Biaxial strain in the (11-20) plane as a handle on the band gap of HfTiPb2O6 (R3m)

At which biaxial strain in the (11-20) plane does the band gap of HfTiPb2O6 (R3m) reach 4.300 eV, to within 0.007 eV? We answer this with GLLB-SC calculations in GPAW 26.7.0. All calculations start from structures relaxed with PBEsol. Only the settings 0, +0.5, +1 and +1.5 % are available for runs.

The search begins with a run at 0 %, which gives 4.314 eV. Starting from an extreme setting gave a value that is too high. That leaves settings on one side only, and the next run, with +1 %, gives 4.251 eV. The runs at 0 % and +1 % bracket the target. A run at +0.5 %, between the two, gives 4.280 eV. Neither 0 % nor +0.5 % gives a result within the tolerance, although the target of 4.300 eV lies between them and no setting lies between the two. Of these, 0 % is closest, with 4.314 eV. Drawing a straight line between the two results, the target would be reached at about +0.21 %.